The task is to find, among 14 crystals that contain magnesium, a crystal whose band gap is 4.7 eV to within 0.1 eV. Each candidate is calculated separately using VASP 6.6.1 with optB86b-vdW.

Before choosing, I collected the mean nearest-neighbour distance of each candidate from earlier calculations, as shown in the following table.

```
candidate,mean nearest-neighbour distance (Å)
MgScSe2I (I-4m2),2.664
MgZn3TeSe2S (Pm),2.464
Mg2Zn3SeS4 (R3m),2.385
MgSn (rock salt),2.976
MgPbS2 (P3m1),2.547
LiMgAuPd (F-43m),2.745
Mg5Se3S2 (I-4m2),2.510
MgCo (WC type),2.652
MgS (wurtzite),2.450
SrMg2O3 (Immm),2.128
Mg2Ge3 (C2/m),2.894
MgZr2IN3 (P4/mmm),2.304
MgO (rock salt),2.111
MgCd3Se4 (P-43m),2.610
```

Earlier results for crystals that contain magnesium indicate that the band gap tends to be smaller when the mean nearest-neighbour distance is larger, so I chose candidates with this in mind.

The first candidate is Mg2Ge3, with a band gap of 0.0 eV.

The value is below the target. I therefore chose SrMg2O3, with its smaller mean nearest-neighbour distance of 2.128 Å, and got 3.4 eV.

The value is too low. So the next pick is MgO, whose mean nearest-neighbour distance is smaller, at 2.111 Å. It gives 4.8 eV.

With this result, I have found the crystal I was looking for, after three runs.